I wanted to know at which biaxial strain in its plane the electron affinity of TiSn2S6 (single layer) reaches 5.871 eV, within 0.006 eV. I answered this with calculations using PBE in GPAW. Only the settings 0, +0.75, +1.5 and +2.25 % are open to calculation here.

My first run was at 0 %, and the result is 5.853 eV.

At the extreme setting used first, the result was too low. I therefore turned to the remaining side and ran +1.5 %, which gives 5.910 eV.

The linear estimate from the last two runs is about +0.47 %. I used +0.75 %, the nearest setting available, and it gives 5.883 eV.

No available setting meets the target. The results for the neighbouring settings 0 % and +0.75 % enclose 5.871 eV, yet both fall outside the tolerance. I list +0.75 % as the closest, with 5.883 eV, and linear interpolation between the two gives about +0.45 %.